Target: a minimum direct gap of 1.84 eV ± 0.02 eV for GeSn3O4 (C2/m). The setting varied is pressure, and each run is a rev-vdW-DF2 calculation in CP2K 2026.2. The available settings are limited to 0, 1.5, 3, 4.5 and 6 GPa.

Run 1 is at 0 GPa and gives 1.96 eV.

The first run used a setting at one end of the available range, and its value was too high. Only settings on one side therefore remain, and the next is 1.5 GPa, which gives 1.85 eV. The value is accepted, being within the tolerance, and the search ends.